Of 11 crystals of space group Pmm2, which reaches a maximum zone-centre phonon frequency without LO shift of 705.16 cm⁻¹ (tolerance 20.00 cm⁻¹)? Each candidate is calculated in turn with PBE in VASP. The mean atomic mass is already known for each candidate:

```json
[
  {"candidate": "NiIrW2", "mean atomic mass (u)": 155},
  {"candidate": "BaTi2PbO6", "mean atomic mass (u)": 54},
  {"candidate": "Al3BAs2N2", "mean atomic mass (u)": 34},
  {"candidate": "MgZn3Te4", "mean atomic mass (u)": 91},
  {"candidate": "Ca3SbAs", "mean atomic mass (u)": 63},
  {"candidate": "Al3GaAs2P2", "mean atomic mass (u)": 45},
  {"candidate": "AlInAsP", "mean atomic mass (u)": 62},
  {"candidate": "AlNi2Sb", "mean atomic mass (u)": 67},
  {"candidate": "ZnPbSeS", "mean atomic mass (u)": 96},
  {"candidate": "MgZn3Se4", "mean atomic mass (u)": 67},
  {"candidate": "MgZn3S4", "mean atomic mass (u)": 44}
]
```

For crystals of space group Pmm2, mean atomic mass and maximum zone-centre phonon frequency without LO shift have mostly moved in opposite directions in earlier results: a higher mean atomic mass, a lower maximum zone-centre phonon frequency without LO shift. Candidates are picked accordingly.

Starting with Ca3SbAs, the maximum zone-centre phonon frequency without LO shift comes out as 233.43 cm⁻¹. A lower mean atomic mass should raise the result. Candidate Al3BAs2N2 (34 u) gives 714.82 cm⁻¹. The target was 705.16 cm⁻¹, and this crystal meets it. Search stopped after two runs.